Solution: a crystal among crystals that contain selenium with a set effective hole mass

The task is to find, among 14 crystals that contain selenium, one whose effective hole mass is 0.403 mₑ to within 0.010 mₑ. Each candidate is calculated separately with PBE in VASP 6.6.1.

For each candidate the band gap is already known from earlier calculations:

\begin{tabular}{lrr}
\hline
candidate & structure & band gap (eV) \\
\hline
CsRbSc2Se4 & C2/m & 1.38 \\
MgZnTeSe & P3m1 & 0.47 \\
Mg2Zn3Se2S3 & R3m & 1.52 \\
MgSnTeSe & P3m1 & 0.34 \\
LuAlSe3 & C2/m & 1.25 \\
BeCdSeS & Cm & 1.66 \\
Zr2HfTiSe8 & Amm2 & 0.32 \\
Mg3CdTe2Se2 & Cmm2 & 1.51 \\
Mg3Zn5Se7S & Pm & 1.60 \\
Ca3Se2S & P3m1 & 2.04 \\
BeCd3Te2Se2 & P3m1 & 0.40 \\
BeCd3Se2S2 & P3m1 & 1.00 \\
Ga2Se2S & P1 & 1.08 \\
ZnPb4Se4S & I4mm & 0.44 \\
\hline
\end{tabular}

In crystals that contain selenium, as earlier results show, the effective hole mass is mostly larger where the band gap is larger. This points to which candidate to take.

Our first choice is MgSnTeSe, and its effective hole mass is 0.215 mₑ. Since the value is too low, we choose CsRbSc2Se4, whose band gap is larger, at 1.38 eV. Its result is 0.398 mₑ. No further crystals need to be checked, since this one is within the tolerance of the target.